## BAs (zinc blende): the pressure that gives a wanted density

Using tblite and GFN1-xTB, we sought the pressure at which the density of BAs (zinc blende) comes to 5.806 g/cm³, with a tolerance of 0.020 g/cm³. The possible settings are 0, 3, 6 and 12 GPa, and no others.

First result: 5.451 g/cm³, at 0 GPa. 3 GPa is run next, because the value is too low and pressure raises the density. It gives 5.551 g/cm³. A straight line through the last two runs reaches the target near 10.6 GPa. The nearest available setting, 12 GPa, gives 5.816 g/cm³. The result is within tolerance, which ends the search after three runs.